For NbO2 (I4_1/a), the task is to find the pressure at which the mean nearest-neighbour distance comes to 1.9401 Å, give or take 0.0005 Å. The runs were done with PBEsol in the unnamed plane-wave code. Since the calculations can only be done at 0, 1.5, 3 and 6 GPa, the question really comes down to which of these settings gets closest.

Starting at 0 GPa, the value is 1.9500 Å. The current result is too high, and pressure usually brings the atoms closer together. Putting those two together, the next setting to try was 3 GPa. It gave 1.9446 Å. The last two points, joined by a straight line, hit the target at about 5.5 GPa. The nearest setting to that is 6 GPa, which comes out at 1.9398 Å. This result is within the tolerance, which ends the search.